# Finding the strain along [11-20] under uniaxial stress that gives NbN (WC type) a chosen volume per atom

Our goal: tune the strain along [11-20] under uniaxial stress until the volume per atom of NbN (WC type) comes to 10.67 Å³, to within 0.01 Å³. Each run is an r2SCAN calculation done in VASP 6.6.1. The settings we can run are -3, -2, -1 and 0 %, and those are the only ones available to us.

A first run at 0 % gives 10.86 Å³. The value so far is too high. We know that stretching a crystal usually gives it more volume, so the next setting should be on the side this points to. That is −2 %, and it gives 10.73 Å³.

The linear estimate from the last two runs is about −2.9 %. We take −3 %, the nearest setting we have, which gives 10.67 Å³. That is within the tolerance, and the search stops after three runs.